At what strain along [0001] under uniaxial stress is the density of Ga2PN (P3m1) equal to 4.840 g/cm³, within 0.005 g/cm³? We settle this with r2SCAN calculations in the unnamed plane-wave code. In this set of calculations, runs are possible at -1.2, 0, +1.2 and +2.4 % and nowhere in between.

The first run, at 0 %, gives 4.908 g/cm³.
So far the result is too high. We know that stretching a crystal usually lowers its density. That points us to +1.2 %, and this run gives 4.872 g/cm³.
Drawing a straight line through the last two results, we expect the target at about +2.3 %. At +2.4 %, the nearest setting we can use, the result is 4.837 g/cm³.
This is within the tolerance, and no further runs are needed.